We are looking among 8 crystals of space group Cm for one with a band gap of 0.8 eV, give or take 0.1 eV. Candidates are calculated one by one with LDA in GPAW. Before these calculations, the structures were relaxed with a different method, r2SCAN. For reference, the known values of mean atomic mass are:

| candidate | mean atomic mass (u) |
|---|---|
| In2AsP | 83.9 |
| Al3GaIn2As3N3 | 53.9 |
| Al8AsP7 | 31.7 |
| Cu2HgGeTeSeS2 | 83.9 |
| Al3GaIn2As6 | 69.2 |
| TaNb2Al7Co2 | 56.1 |
| MgZnSe2 | 61.9 |
| Al3BN4 | 18.5 |

Among crystals of space group Cm, those with a higher mean atomic mass mostly have a smaller band gap, judging by earlier results. That shapes which candidate we try.

First up is MgZnSe2, with a band gap of 1.7 eV.

Above target, so on to In2AsP, where the mean atomic mass is higher (83.9 u). It gives 0.0 eV.

Linear estimate from the last two results: a mean atomic mass of about 73.5 u. Among the candidates left, Al3GaIn2As6 is closest (69.2 u) and gives 0.5 eV.

Closing note on this search. The results so far, read together with the guiding rule, put the mean atomic mass of the wanted crystal between 61.9 u and 69.2 u. Among the candidates not yet tried, none has a mean atomic mass in that range. Nearest so far: 0.5 eV, for Al3GaIn2As6.